For MoN2 (P-6m2), we need the biaxial strain in the (0001) plane at which its minimum direct gap comes to 1.18 eV within 0.02 eV. We find it with LDA runs in GPAW. Geometries were relaxed with r2SCAN before the runs reported here. Runs can only be done at 0, +0.75, +1.5 and +2.25 %.

At 0 %, the first result is 1.30 eV. Since the opening run used a limiting setting and its value was too high, only one side is left to try. Running +1.5 % next gives 1.05 eV.

Linearly, the last two runs point to about +0.72 %. Running at +0.75 %, the nearest available, yields 1.17 eV. This lies within the tolerance of the target, so the search ends after three runs.